### Finding the biaxial strain in the (001) plane that gives SnO2 (rutile) the wanted density

Goal: the biaxial strain in the (001) plane that brings the density of SnO2 (rutile) to 6.834 g/cm³, within 0.010 g/cm³. Each run is a calculation with revTPSS in VASP. For reference, the settings that can be run are -1.6, -0.8, 0, +0.8 and +1.6 %. Values in between cannot be computed directly.

I start at 0 %, which gives 6.771 g/cm³. The value so far is too low. Since stretching a crystal usually lowers its density, the next run moves to -1.6 %, which gives 6.907 g/cm³. The straight line through the two latest points crosses the target at roughly -0.74 %. At -0.8 %, the nearest setting, the value is 6.840 g/cm³. The result is within the tolerance, so no further runs are needed. The search took three runs in total.